Screening crystals that contain copper for a target bulk modulus

Which of 10 crystals that contain copper has a bulk modulus of 79.55 GPa within 4.00 GPa? Candidates calculated in turn with HISS using the unnamed plane-wave code.

From earlier calculations, volume per atom is already available for each candidate:

| candidate | structure | volume per atom (Å³) |
|---|---|---|
| ScCu | CsCl type | 17.418 |
| Al2Cu2SeS3 | C2 | 19.278 |
| Sr2NiCuAs2 | P-6m2 | 21.861 |
| Sr2NiCuSb2 | P-6m2 | 25.715 |
| Sr2NiCuP2 | P-6m2 | 20.176 |
| Ga2CuAgTe2SeS | P1 | 25.079 |
| LaCuO2 | P6_3/mmc | 18.023 |
| MgCu2SiSe4 | I-42m | 22.035 |
| Al2CuIr | Heusler | 13.248 |
| NiCuPd4Sn2 | Pmmm | 15.020 |

Earlier results for crystals that contain copper show that a larger volume per atom mostly goes with a lower bulk modulus. This guides the choice of candidates here.

Began with NiCuPd4Sn2, which gives 157.90 GPa. Above target. The next candidate, Sr2NiCuAs2, has a larger volume per atom of 21.861 Å³ and returns 68.75 GPa. Linear estimate: volume per atom about 21.032 Å³. Closest remaining candidate Sr2NiCuP2 (20.176 Å³): 78.35 GPa. This crystal fits. No further candidates checked.